We want the share of Al replaced by Ga at which AlF3 (ReO3 type) has a band gap of 6.3 eV, to within 0.2 eV, and we find it with PBEsol calculations in VASP 6.6.1. Runs are possible at 0, 33.3, 66.7 and 100 %, and at no other settings.

A first calculation at 66.7 % yields 5.1 eV. The value is below the target, and it is not yet clear which way the setting should change. At 0 % the result is 7.6 eV. The last two runs, joined by a straight line, reach the target at roughly 35 %. So the next run is at 33.3 %, the nearest setting available, giving 6.2 eV. With this result inside the tolerance, the search is complete after three runs.